**Screening crystals of four elements by mean nearest-neighbour distance**

Which of these 11 crystals of four elements has a mean nearest-neighbour distance of 2.363 Å, to within 0.030 Å? We find out by calculating candidates one after another with r2SCAN+rVV10 in VASP. For reference, the known values of mean atomic mass are:

```
candidate,structure,mean atomic mass (u)
HfNbCN,P3m1,74.4
Sn4Te2SeS,Pm,105.1
Zr2Si4GeC5,P3m1,35.6
MgCdSn2O4,P4mm,54.8
TiPt2Te3Se3,P3m1,117.5
FeCoPI,Pmm2,68.2
Al4CoNi2Ir,Pmmm,59.6
HgSnTeSe,P-6m2,131.5
BaSrHf2O6,P4/mmm,67.8
LuAlGaN3,Imm2,52.3
NbSbN2Cl2,R3m,52.3
```

Within crystals of four elements, the mean nearest-neighbour distance is mostly larger when the mean atomic mass is higher, based on earlier results. We lean on that here. Starting with MgCdSn2O4, we get a mean nearest-neighbour distance of 2.134 Å. Since the value is too low, we try HfNbCN, which has a higher mean atomic mass of 74.4 u. Result: 2.231 Å. A straight line through the last two results puts the target at a mean atomic mass of about 101.1 u. Of the crystals left, Sn4Te2SeS comes nearest, at 105.1 u, and it gives 2.802 Å. Closing note on this search. The results so far, read together with the guiding rule, put the mean atomic mass of the wanted crystal between 74.4 u and 105.1 u. Among the candidates not yet tried, none has a mean atomic mass in that range. Nearest so far: 2.231 Å, for HfNbCN.